A density of 9.3 g/cm³, within 0.1 g/cm³, is sought among 13 crystals that contain palladium. The density of each candidate is obtained separately from an LDA calculation in ABINIT. Already known for all of them, the mean atomic mass is shown in the following table.

| candidate | mean atomic mass (u) |
|---|---|
| LiScPd2 (P4/mmm) | 66.18 |
| CuPdSb2 (P-3m1) | 103.37 |
| CaPd5 (P6/mmm) | 95.36 |
| LiPd (CsCl type) | 56.68 |
| Pd2Si (antifluorite) | 80.31 |
| TiAlPd2 (Heusler) | 71.92 |
| HfPd2 (I4/mmm) | 130.44 |
| SrPd5 (P6/mmm) | 103.29 |
| LiPd2Si (Heusler) | 61.97 |
| ZrAlPd2 (Heusler) | 82.76 |
| ScPd (CsCl type) | 75.69 |
| BePd2 (I4/mmm) | 73.95 |
| ScAlPd2 (Heusler) | 71.19 |

Earlier results for crystals that contain palladium point to a tendency for the density to be higher when the mean atomic mass is higher, and the search makes use of this.

1. The search opens with LiPd, for which the result is 7.8 g/cm³.
2. To bring the result up, a crystal with a higher mean atomic mass is needed, and ScPd, with a mean atomic mass of 75.69 u, gives 7.5 g/cm³.
3. With ScPd the value went the wrong way, despite what the mean atomic mass suggested, so more than the mean atomic mass is at work here. Further candidates follow. As the result is too low, the search moves to a higher mean atomic mass and takes CaPd5 (95.36 u), which comes out at 9.3 g/cm³.

With this the result falls inside the tolerance, which identifies the crystal that was looked for.